The goal is a formation energy of −0.449 eV/atom, to within 0.100 eV/atom, among 12 crystals that contain bismuth. Candidates are calculated one after another with r2SCAN in VASP 6.6.1. Previous calculations provide the volume per atom for each candidate, shown in the table.

```
candidate   structure  volume per atom (Å³)
TaVBi2O8        I-4m2                15.088
SrPd2BiAs        I4mm                23.036
ZnSnBiP          Pmm2                28.156
Ba2NbBiO6      P4/mmm                15.822
Li2BiSbS4      P4/mmm                20.706
LiSn2BiO6          R3                12.602
Bi2AsSeCl       I-4m2                27.941
Ru4BiP           P4mm                15.965
Ba2TaBiO6        Pmm2                17.665
CaZnBiF        P4/nmm                20.864
InBBi2            R3m                27.376
Ag3Bi2SbO6      P-3m1                15.131
```

The volume per atom serves as a guide here, since earlier results for crystals that contain bismuth show that a larger volume per atom mostly comes with a higher formation energy.

Starting with TaVBi2O8, the formation energy comes out at −2.208 eV/atom. The result is below the target. We move to a larger volume per atom and take SrPd2BiAs (23.036 Å³), which gives −0.701 eV/atom. Since that is too low, InBBi2, with a larger volume per atom of 27.376 Å³, is next. Result: 0.556 eV/atom. Outcome after three runs: no hit. The expected range for the volume per atom is 23.036 Å³ to 27.376 Å³, and no candidate left untried lies in it. The value for SrPd2BiAs came closest, at −0.701 eV/atom.